### Target mean nearest-neighbour distance within a group of crystals that contain silicon

This entry searches 14 crystals that contain silicon for one with a mean nearest-neighbour distance of 2.3574 Å, within 0.0300 Å. Candidates are calculated one by one with PBE in VASP.

The mean atomic mass is known for all candidates and is given here.

```
candidate	structure	mean atomic mass (u)
GeSiC2	P4/mmm	31.2
HfWSi	P3m1	130.1
HfTaSi8C10	Cm	35.2
AuPdSi2	Cmcm	89.9
Ti3Mo3SiGe2	P-62m	67.2
LaZr3Si4	Pm	65.6
CoMoSiGe	Pmm2	63.9
Si3Sn	Pmn2_1	50.7
MgZnSi2O6	Cm	24.2
SrIn2Si2	I4/mmm	74.7
CoNi2Ir3Si3	P3m1	93.0
HfCoNiSi2	C2	70.5
Zr2TiTaSi8	Cm	53.0
Mn2Si5	P4/mmm	35.8
```

Trend for crystals that contain silicon: higher mean atomic mass, mostly larger mean nearest-neighbour distance. Used to guide the search. Starting with CoMoSiGe gives a mean nearest-neighbour distance of 2.5049 Å. Too high, so the search moves to a lower mean atomic mass. Si3Sn has 50.7 u and gives 2.4177 Å. Linear estimate: a mean atomic mass of about 41.6 u. Nearest remaining candidate: Mn2Si5, with 35.8 u. Result: 2.3735 Å. Mn2Si5 gives 2.3735 Å, which meets the target. Total: three runs.